The target is a volume per atom of 11.44 Å³ for CuSiO3 (Pmma), to within 0.01 Å³. Runs with PET-OMat-S+D3(BJ) in UPET at different values of the biaxial strain in the (001) plane are used to locate it. Only the settings -2.4, -1.6, -0.8 and 0 % were available for the runs.

A first calculation at 0 % gives a value of 11.60 Å³. With the value too high, the choice of the next setting follows from the fact that stretching a crystal usually gives it more volume. Accordingly, -0.8 % is tried next, and it yields 11.52 Å³.

A straight line through the last two runs reaches the target at about -1.60 %. The nearest available setting is -1.6 %, which gives 11.44 Å³. The result is close enough to the target of 11.44 Å³, and the search stops after three runs.